### Determination of the biaxial strain in the (001) plane at which Al2GaInO6 (Cm) attains a prescribed density

At which biaxial strain in the (001) plane does the density of Al2GaInO6 (Cm) come to 5.450 g/cm³, within 0.006 g/cm³? Calculations with LDA, carried out in VASP, are used to answer this. Calculations can be carried out only at the following settings: -1, -0.5, 0, +0.5 and +1 %.

A first run is made at 0 %. It gives 5.497 g/cm³. It is known that stretching a crystal usually lowers its density. As the value so far is too high, the next setting lies on the side this indicates, and the run at +0.5 % gives 5.467 g/cm³. A linear estimate from the last two results places the target at about +0.78 %. The closest setting available, +1 %, gives 5.439 g/cm³. No available setting meets the target of 5.450 g/cm³. The neighbouring settings +0.5 % and +1 % bracket it, yet both results fall outside the tolerance. The nearest is +1 %, at 5.439 g/cm³, and linear interpolation between the two places the target at about +0.80 %.